### A search over crystals of space group R3m for a set minimum direct gap

This example searches among 11 crystals of space group R3m. The goal is a minimum direct gap of 1.05 eV, within 0.10 eV. Each run calculates one candidate with HSE06 in VASP 6.6.1. All structures were first relaxed. This was done with r2SCAN.

We start from the mean atomic mass, which is known for all candidates:

| candidate | mean atomic mass (u) |
|---|---|
| AlBiO3 | 56.79 |
| Al2In3As5 | 77.30 |
| Al2In2AsP3 | 56.43 |
| AlHgAsSe | 95.37 |
| MgZnSe2 | 61.91 |
| Al5B2N7 | 18.18 |
| ZnS | 48.72 |
| In5As4P | 90.48 |
| CaAlSbS | 55.22 |
| ZrTiSn2O6 | 47.25 |
| GaIn4As5 | 90.36 |

Among crystals of space group R3m, a higher mean atomic mass mostly goes with a smaller minimum direct gap. This is known from earlier results, and it guides our choice.

For CaAlSbS, the first candidate, we get 2.22 eV. The value is above the target. The next candidate should have a higher mean atomic mass. We take Al2In3As5, whose mean atomic mass is 77.30 u. The result is 1.02 eV. This is the crystal sought. We found it after two runs.